The hunt through crystals of three elements for a given mean nearest-neighbour distance

One by one, 12 crystals of three elements can be calculated with PBEsol in VASP. The question is which of them has a mean nearest-neighbour distance of 2.6403 Å, within 0.0400 Å.

What is known in advance is the mean atomic mass of each candidate, given in the following table.

```
candidate	structure	mean atomic mass (u)
Cu6PtRh	P-6m2	84.91
InNiPd2	F-43m	96.59
TiBiO3	P4mm	60.97
ZrSi3O8	C2	25.29
CdSn3O4	P3m1	66.57
Co3Ni2Rh	Amm2	66.18
AgH2N	I-4	30.97
YAgSe2	P3m1	88.68
Cu3Sn2Bi3	Pmm2	131.87
BaCrS2	P4/nmm	63.36
Al3InO4	Amm2	32.47
Li3BiSe4	Cmmm	68.21
```

Earlier results for crystals of three elements show that those with a higher mean atomic mass mostly have a larger mean nearest-neighbour distance. This guides the choice of the next candidate. Calculated first, AgH2N yields a mean nearest-neighbour distance of 1.3557 Å. The value falls short, which calls for a higher mean atomic mass. Next comes Cu3Sn2Bi3, with 131.87 u, and it yields 2.6819 Å. That is too high, so the next candidate should have a lower mean atomic mass: InNiPd2, at 96.59 u. It gives 2.6752 Å. That is close enough to the target to end the search, after three runs, with this crystal.